Which of 13 crystals that contain gallium has a minimum direct gap of 2.2 eV, within 0.1 eV? The minimum direct gap is calculated with SCAN in VASP, one candidate at a time. Before these calculations, the structures were relaxed with a different method, r2SCAN. The mean atomic mass is already known for every candidate, as listed below.

```json
[
  {"candidate": "Al3Ga2Sb5 (Imm2)", "mean atomic mass (u)": 82.9},
  {"candidate": "Al2GaInSbP3 (P1)", "mean atomic mass (u)": 56.6},
  {"candidate": "GaBiTeS2 (Imm2)", "mean atomic mass (u)": 94.1},
  {"candidate": "AlGa2InO6 (R3)", "mean atomic mass (u)": 37.7},
  {"candidate": "GaInO3 (R-3c)", "mean atomic mass (u)": 46.5},
  {"candidate": "Y6ScGaN8 (P2/m)", "mean atomic mass (u)": 47.5},
  {"candidate": "Al3Ga2As5 (R3m)", "mean atomic mass (u)": 59.5},
  {"candidate": "VGaO4 (C2/m)", "mean atomic mass (u)": 30.8},
  {"candidate": "AlGa3TlP5 (R3m)", "mean atomic mass (u)": 59.5},
  {"candidate": "AlGaIn2P4 (R3m)", "mean atomic mass (u)": 56.3},
  {"candidate": "Sr2TaGaO6 (I4/m)", "mean atomic mass (u)": 52.2},
  {"candidate": "GaSbO4 (C2/m)", "mean atomic mass (u)": 42.6},
  {"candidate": "ScAl2GaO6 (R3)", "mean atomic mass (u)": 26.5}
]
```

We can be guided by a trend seen before in crystals that contain gallium: those with a higher mean atomic mass mostly have a smaller minimum direct gap. Starting with VGaO4, we find a minimum direct gap of 2.6 eV. We are above the target, so we move to AlGa2InO6, with a higher mean atomic mass of 37.7 u. Its result is 3.5 eV. Contrary to the rule of thumb, AlGa2InO6 takes us further from the target. Other factors besides the mean atomic mass must play a role, and we carry on. Since the value is too high, we look for a higher mean atomic mass. AlGaIn2P4, at 56.3 u, gives 1.2 eV. The linear estimate from the last two results is a mean atomic mass of about 48.2 u. We take Y6ScGaN8, whose mean atomic mass of 47.5 u is nearest, and obtain 0.8 eV. The value for Y6ScGaN8 is further from the target than before. This shows that the mean atomic mass alone does not fix the result, and the search continues. Since the value is too low, we look for a lower mean atomic mass. GaSbO4, at 42.6 u, gives 2.1 eV. We have found the crystal we were looking for, which ends the search.